At what strain along [001] under uniaxial stress does the mean nearest-neighbour distance of WSi2 (I4/mmm) come to 2.6138 Å, within 0.0009 Å? To find out, we ran PBEsol calculations in CP2K 2026.2 at several settings. The settings open to us are -2, -1, 0, +1 and +2 %, and no runs are possible in between.

The first run, at 0 %, gives 2.5991 Å. Our current value is too low. Physics points the way here: stretching a crystal usually moves its atoms apart. Following that, we moved to +1 % and obtained 2.6142 Å. This meets the tolerance, and the search is finished.